Finding a crystal with a set volume per atom among crystals of 5 elements

We searched 10 crystals of 5 elements for a volume per atom of 13.512 Å³ within 0.080 Å³, running revPBE in SIESTA 5.4.2 on one candidate at a time. The table gives the mean atomic mass of each candidate, known in advance.

| candidate | structure | mean atomic mass (u) |
|---|---|---|
| CoPdPt2Si2Ge2 | I4mm | 94.6 |
| BaSrZrTiO6 | Pmmm | 46.0 |
| Al8CoNiCu4Pt2 | Fmm2 | 61.1 |
| ZrHfTiPb3O9 | P3m1 | 72.2 |
| Ni2PtRuSi2Ge2 | P1 | 76.9 |
| YZn2InSi2N6 | P1 | 39.6 |
| ScAlGaInO6 | Cm | 35.2 |
| SrTiSnPbO6 | F-43m | 55.7 |
| NaLiTaNbO6 | R3 | 40.0 |
| BaCo2AsPO8 | R3 | 37.6 |

In earlier results for crystals of 5 elements, the volume per atom was mostly larger when the mean atomic mass was higher. The candidates were chosen with this in mind.

The volume per atom of YZn2InSi2N6, the first candidate, was 12.667 Å³. Since the result was too low, we chose SrTiSnPbO6, with a higher mean atomic mass of 55.7 u. It gave 13.483 Å³. This was the crystal the search had been looking for, found after two runs.